A target electron affinity among films with (11-20) faces that contain phosphorus

Among 10 films with (11-20) faces that contain phosphorus, the aim is to find one with an electron affinity of 3.650 eV, within 0.050 eV, calculating one candidate at a time with PBE in VASP 6.6.1. Earlier calculations give the mean nearest-neighbour distance of each candidate, as listed below.

| candidate | crystal structure | film | mean nearest-neighbour distance (Å) |
|---|---|---|---|
| Mg2PBr(11-20) | R3m | 12.7 Å | 2.4816 |
| Ga2In3As3P2(11-20) | R3m | 4.2 Å | 2.4530 |
| Al4AsP3(11-20) | R3m | 5.9 Å | 2.3673 |
| AlInP2(11-20) | R3m | 4.0 Å | 2.3652 |
| K2Pb2SbP(11-20) | P3m1 | 6.7 Å | 2.9795 |
| InBPN(11-20) | R3m | 8.5 Å | 1.7735 |
| GaAlP2(11-20) | P3m1 | 11.7 Å | 2.3516 |
| GaInP2(11-20) | P3m1 | 8.1 Å | 2.4052 |
| La2ZnP2Te(11-20) | P-6m2 | 6.9 Å | 2.5821 |
| Al2AsP(11-20) | R3m | 17.9 Å | 2.3937 |

Earlier results for films with (11-20) faces that contain phosphorus show that those with a larger mean nearest-neighbour distance mostly have a smaller electron affinity. This guides the choice among the candidates.

First, GaInP2(11-20) is calculated, giving an electron affinity of 3.766 eV. Next comes Ga2In3As3P2(11-20), chosen for its larger mean nearest-neighbour distance of 2.4530 Å because the last result was too high, and it yields 3.627 eV. The tolerance is satisfied, which identifies this crystal as the one the search was looking for.